Calculations with PBEsol in VASP determine the share of Ba replaced by Sr at which BaSnO2 (P2_1/c) has a lattice parameter b of 10.784 Å, to within 0.030 Å. The available settings are limited to 0, 25, 50, 75 and 100 %.

Starting at 50 %, the calculation gives 10.694 Å.

Below target, direction not yet known. A second run at 0 % yields 10.925 Å.

A straight line through the last two runs reaches the target at about 31 %. The nearest available setting, 25 %, gives 10.791 Å.

The target was 10.784 Å. This result is within tolerance, and the search stops here.